Which of 12 crystals of two elements has a volume per atom of 12.86 Å³, to within 0.80 Å³? To answer this, the volume per atom is calculated with PET-OMat-S+D3(BJ) in UPET for one candidate at a time.

For each candidate, the mean atomic mass is already available and is listed below.

```
candidate    structure  mean atomic mass (u)
BSb           wurtzite                 66.28
MgF2            rutile                 20.77
HgSe          wurtzite                139.78
CO2           P4_12_12                 14.67
MoS2          P6_3/mmc                 53.36
ZnTe       zinc blende                 96.49
CrI2            Cmc2_1                101.93
HgTe            P6_3mc                164.09
CrSi2           P6_422                 36.06
AlP        zinc blende                 28.98
InF3              R-3c                 42.95
YCl3            P6_3/m                 48.81
```

In earlier results for crystals of two elements, the mean atomic mass and the volume per atom mostly rise together, those with a higher mean atomic mass having a larger volume per atom. This serves as a guide to the choice.

The first candidate is AlP, for which the volume per atom comes out as 20.26 Å³. Being too high, this value points to a crystal with a lower mean atomic mass. CO2, with 14.67 u, is calculated next and gives 7.67 Å³. The last two results, joined by a straight line, point to a mean atomic mass of about 20.57 u. This is best matched among the remaining candidates by MgF2 (20.77 u), for which the value is 11.11 Å³. On the basis of the results obtained so far and the criterion that guided the search, the desired crystal would be expected to have a mean atomic mass between 20.77 u and 28.98 u. None of the remaining candidates falls within this interval, and the search therefore ends without a match. The closest result was that of MgF2, at 11.11 Å³.